We are looking for a crystal among 15 films with (100) faces whose ionisation energy is 6.413 eV, give or take 0.100 eV. Each candidate is calculated separately with AM05 in SIESTA. We did not relax the structures with the same method. They had already been relaxed with PBEsol.

The table below lists the band gap of each candidate, taken from earlier calculations.

| candidate | crystal structure | film | band gap (eV) |
|---|---|---|---|
| ScGaN2(100) | Pmn2_1 | 10.0 Å | 2.65 |
| MgZn2S3(100) | I-4m2 | 7.7 Å | 3.02 |
| Al2GaP2N(100) | Imm2 | 3.6 Å | 1.28 |
| NbCrO4(100) | I-4m2 | 3.9 Å | 0.38 |
| HfO2(100) | Pca2_1 | 7.8 Å | 4.08 |
| HfTiO4(100) | P-42_1m | 4.7 Å | 3.66 |
| BaCaZr2O6(100) | Imm2 | 11.7 Å | 3.79 |
| GaIn2As3(100) | Imm2 | 8.4 Å | 1.13 |
| Sr2Zn2AsPF2(100) | – | 8 Å, P at the surface | 1.46 |
| Zn2GeSn2O8(100) | C2/m | 10.4 Å | 1.95 |
| SiGe(100) | C2/m | 12.8 Å, H-capped | 0.91 |
| In5BiSb4(100) | Imm2 | 7.0 Å | 0.18 |
| InHO2(100) | Pmn2_1 | 9.9 Å | 1.65 |
| AlGaInSb3(100) | Imm2 | 8.9 Å | 0.74 |
| NbMnO4(100) | I-4m2 | 3.9 Å | 0.93 |

Earlier results for films with (100) faces show that those with a larger band gap mostly have a higher ionisation energy. We use this to guide the choice.

The search begins with HfO2(100). Its ionisation energy is 7.023 eV. We are above the target. The next crystal, HfTiO4(100), has a smaller band gap (3.66 eV) and gives 7.568 eV. The result for HfTiO4(100) breaks the rule of thumb, a reminder that the band gap is not the only factor. The search continues. Since the result is too high, the next candidate should have a smaller band gap. We take Zn2GeSn2O8(100) (1.95 eV) and get 7.047 eV. To bring the result down, we choose Al2GaP2N(100), whose band gap of 1.28 eV is smaller. Its result is 5.263 eV. A straight line through the last two results puts the target at a band gap of about 1.71 eV. Among the remaining candidates, InHO2(100) comes nearest (1.65 eV), and it gives 6.396 eV. That matches the target within the tolerance, and the search ends with this crystal.